Using PBE in FLEUR, we look for the biaxial strain in the (0001) plane that brings the minimum direct gap of InAgBr2 (P-3m1) to 1.68 eV, within 0.02 eV. Now, runs can be done at 0, +1.5, +3 and +4.5 %, but not at any other setting.

We start at 0 %, which gives 1.71 eV. The first run lay at the limit of the available settings, and its value is too high. Of the settings left, +1.5 % is taken next. The result is 1.63 eV. The target of 1.68 eV lies between the results for the neighbouring settings 0 % and +1.5 %, and since there is nothing available between them and neither result is within the tolerance, no setting meets the target. The closest is 0 %, with 1.71 eV. A straight line between the two would hit the target at about +0.6 %.